Looking through crystals of three elements for a given maximum zone-centre phonon frequency without LO shift

We look for a maximum zone-centre phonon frequency without LO shift of 221 cm⁻¹, to within 20 cm⁻¹, among 10 crystals of three elements, calculating the candidates one by one with PBE in CP2K 2026.2.

For each candidate, the mean nearest-neighbour distance is available from previous calculations and is listed below.

```
candidate  structure  mean nearest-neighbour distance (Å)
Zn2TeS         P-4m2                                 2.48
Rb2WCl6        Fm-3m                                 2.66
Al2CuAg      Heusler                                 2.71
YTaO4          P-4m2                                 2.10
GeSn3O8         Cmmm                                 2.01
HfTiSi      P6_3/mmc                                 2.69
GePb3C2        I-4m2                                 2.46
LiZn2Ir      Heusler                                 2.62
LuNi2Ge2      I4/mmm                                 2.51
Al2CuRu       P4/mmm                                 2.59
```

Within crystals of three elements, earlier results show the mean nearest-neighbour distances and maximum zone-centre phonon frequencies without LO shift mostly moving in opposite directions, with a larger mean nearest-neighbour distance usually meaning a lower maximum zone-centre phonon frequency without LO shift. This is what guides our choice.

HfTiSi goes first, with a maximum zone-centre phonon frequency without LO shift of 335 cm⁻¹.

Too high, so we move to a larger mean nearest-neighbour distance and try Al2CuAg (2.71 Å). Its result is 213 cm⁻¹.

This crystal meets the target of 221 cm⁻¹ within the tolerance, which ends the search after two runs.